In this search, the setting that changes is the biaxial strain in the (010) plane, and the goal is an in-plane stress of 10.27 GPa for MnFe3 (Pmm2), within 1.00 GPa. All runs use PBEsol in Quantum ESPRESSO 7.5. The calculations can only be carried out at a fixed set of settings, namely -1.6, -0.8, +0.8 and +1.6 %.

The first run, at +0.8 %, gives 5.45 GPa. With the current result too low, physics offers a clear hint: more stretching needs more tensile stress. Following that hint, the search moves to +1.6 %, which gives 10.34 GPa. At +1.6 % we get 10.34 GPa, close enough to 10.27 GPa. The search is complete after two runs.